Using VASP and mBJ, we look for the biaxial strain in the (010) plane at which the calculated minimum direct gap of In2Ge2O7 (C2/m) equals 3.762 eV, allowing a deviation of 0.020 eV. Before these calculations, all structures were relaxed with a different method, PBE. The calculations in this exercise can only be run at the following settings: 0, +1.2, +2.4 and +3.6 %.

At 0 %, where we start, the calculation gives 3.970 eV.

Since the first run already sat at an end of the range and came out too high, the search can only move the other way. +2.4 % gives 3.818 eV.

A linear estimate from the last two runs puts the target at roughly +3.3 %. The nearest setting available is +3.6 %, which gives 3.715 eV.

Although the target of 3.762 eV lies between the results for +2.4 % and +3.6 %, which are neighbours among the available settings, neither result is close enough to count. The best we can report is +3.6 %, giving 3.715 eV. Interpolating linearly between the two results suggests that the target would be reached at about +3.1 %.